Suppose we need a crystal with a band gap of 1.335 eV, within 0.060 eV, and we have 13 crystals of space group Cm that contain phosphorus to choose from. The band gap is calculated with HSE06@PBE in GPAW 26.7.0, one candidate at a time. For these calculations we started from crystal structures that had been relaxed with r2SCAN.

For each candidate the mean atomic mass is known in advance, as the following table shows.

| candidate | mean atomic mass (u) |
|---|---|
| Al2GaInSb2P2 | 68.00 |
| Ga3InAs2P2 | 66.97 |
| Li2AsPS6 | 31.21 |
| Ga4SbAsP2 | 67.19 |
| Al2InBP4 | 37.94 |
| Al3Sb2P | 59.24 |
| Al3In3AsP5 | 54.60 |
| AlIn3BP5 | 53.71 |
| AlGa3As2P2 | 55.99 |
| AlGa4P4N | 44.38 |
| AlGaInP3 | 50.74 |
| B6P5N | 19.48 |
| Ag2SbPS6 | 56.08 |

To choose among the candidates, we rely on earlier results for crystals of space group Cm that contain phosphorus. In those, a higher mean atomic mass has mostly been accompanied by a smaller band gap.

A first calculation for Ga4SbAsP2 gives 0.765 eV.

The result is too low. Following our rule, we turn to Al3In3AsP5, which has a lower mean atomic mass of 54.60 u, and obtain 2.231 eV.

Estimate by straight line: mean atomic mass ≈ 62.29 u. Next Al3Sb2P (59.24 u): 1.325 eV.

Al3Sb2P meets the target with 1.325 eV, so the search ends after three runs.